**Candidate search for a given volume per atom among crystals of space group R32**

Which of 10 crystals of space group R32 has a volume per atom of 26.7 Å³, within 0.2 Å³? The volume per atom is calculated with SevenNet-0 in SevenNet for one candidate at a time.

The table lists the mean atomic mass of each candidate, known beforehand.

| candidate | mean atomic mass (u) |
|---|---|
| SrHfAl2O6 | 41.6 |
| CdSnO3 | 55.8 |
| MgSiO3 | 20.1 |
| GaBiO3 | 65.3 |
| Hf2TiN3 | 74.5 |
| Ba3Cu3SiGe2 | 86.2 |
| BaHfTi2O6 | 50.8 |
| CeSc2PbO6 | 53.3 |
| SrNbAl2O6 | 33.0 |
| CeIn2PbO6 | 67.3 |

Guide for the choice: in earlier results on crystals of space group R32, those with a higher mean atomic mass mostly had a larger volume per atom.

The first candidate is CdSnO3, with a volume per atom of 13.5 Å³. The value is too low. Ba3Cu3SiGe2, with a higher mean atomic mass of 86.2 u, comes next and gives 26.6 Å³. With a target of 26.7 Å³, this crystal meets the criterion, and no further crystals are needed.